Searching films that contain aluminium for a given ionisation energy

Which of these 11 films that contain aluminium has an ionisation energy of 6.31 eV? We accept anything within 0.09 eV and check candidates one by one with HSE06@PBE calculations in GPAW 26.7.0. The geometry of each crystal comes from an earlier relaxation with PBE. Each candidate's band gap is already known from earlier calculations, and the table collects them:

\begin{tabular}{lrrr}
\hline
candidate & crystal structure & film & band gap (eV) \\
\hline
GaAlN2(010) & Cm & 4.8 Å & 2.7 \\
Al2GaP3(010) & Cc & 11.7 Å & 1.9 \\
CsAlBr4(001) & Pnma & 10.3 Å & 5.5 \\
Al2GaInN4(100) & I-4 & 4.6 Å & 1.4 \\
Al2InN3(11-20) & P3m1 & 6.5 Å & 2.2 \\
Y2Al2SeO5(11-20) & – & 11 Å, Se at the surface & 3.9 \\
AlSb(110) & zinc blende & 13.2 Å & 1.3 \\
Al4SbAsP2(010) & Cm & 4.1 Å & 2.7 \\
Al2Ga3AsP4(100) & Imm2 & 3.9 Å & 2.7 \\
AlBPN(11-20) & P3m1 & 4.8 Å & 2.3 \\
Al2CS(11-20) & R3m & 3.5 Å & 2.7 \\
\hline
\end{tabular}

For films that contain aluminium, earlier results suggest that a larger band gap mostly goes with a higher ionisation energy. That tells us which candidate to try.

We begin with Al2GaInN4(100). The calculation gives 5.38 eV. As the result falls short of the target, GaAlN2(010), with a larger band gap of 2.7 eV, is calculated next and gives 6.32 eV. GaAlN2(010) meets the target with 6.32 eV. That took two runs.